Search among crystals that contain titanium for a specified density of states near the Fermi level

Among 10 crystals that contain titanium, the one with a density of states near the Fermi level of 1.74 states/eV per atom, within 0.06 states/eV per atom, was sought. The density of states near the Fermi level was calculated for one candidate at a time with PBE in CP2K.

For each candidate, the volume per atom is known from previous calculations and is shown in the table below.

```
candidate            volume per atom (Å³)
TiAlNi6 (P4/mmm)                    11.51
ZrTiSi2Ge2 (F222)                   16.51
TiTaC2 (R-3m)                       10.67
TiV2W (Heusler)                     14.87
Ti3Ir3Si2Ge (P-62m)                 14.97
TiTaWC3 (P3m1)                      10.55
TiTaNbC3 (I4mm)                     10.85
Ti3VSi3Ge (Pm)                      14.84
TiMo (CsCl type)                    15.93
Ti2PN (P4/mmm)                      12.70
```

Earlier results for crystals that contain titanium show that those with a larger volume per atom mostly have a higher density of states near the Fermi level. This relation was used to guide the choice of candidates.

The search was begun with TiTaWC3, for which 0.37 states/eV per atom was obtained.

This result is too low, so a candidate with a larger volume per atom was taken next: TiMo, with a volume per atom of 15.93 Å³. It gave 1.76 states/eV per atom.

The search was accordingly concluded, this crystal being the one that was looked for.